### Determination of the pressure at which BeSe (zinc blende) attains a prescribed density

For BeSe (zinc blende), the pressure is sought at which the density equals 4.6 g/cm³ within a tolerance of 0.1 g/cm³. The calculations are done with PBEsol in VASP. The settings for which runs can be made are limited to 0, 5, 10 and 20 GPa. Values between or beyond these cannot be calculated.

A first run is made at 20 GPa. It gives 5.2 g/cm³. The current value is too high. It is known that pressure raises the density, so the search continues with 5 GPa, which yields 4.6 g/cm³. This is within the tolerance, and the search ends here.